The task is to find the biaxial strain in the (001) plane at which ZnSe (zinc blende) has an in-plane stress of 0.670 GPa, within 0.200 GPa, using r2SCAN in VASP. The choice is limited to -2, -1, +1 and +2 %, since runs are possible only there.

The first run, at -1 %, gives -0.858 GPa. So far the result is too low, and more stretching needs more tensile stress. The search therefore continues with +2 %, giving 1.532 GPa.

Through the last two results, a straight line meets the target at about +0.9 %, so the next run is at +1 %. It gives 0.809 GPa. The search therefore ends, since the result is within the tolerance.